## Determination of the biaxial strain in the (110) plane at which SrF2 (fluorite) attains a prescribed volume per atom

The following question is considered: at which biaxial strain in the (110) plane is a volume per atom of 16.691 Å³ obtained for SrF2 (fluorite), within 0.020 Å³? It is answered by calculations with PBE in Quantum ESPRESSO 7.5. The settings open to calculation are restricted to -0.5, 0, +0.5 and +1 %.

The first run, at 0 %, gives 16.743 Å³.

The value obtained so far is too high. Since stretching a crystal usually gives it more volume, the next run is made at -0.5 %, which gives 16.646 Å³. Neither -0.5 % nor 0 % gives a result within the tolerance, even though these two neighbouring settings bracket the target of 16.691 Å³. The closer of the two is -0.5 %, with 16.646 Å³. By linear interpolation, the target would be met at about -0.27 %.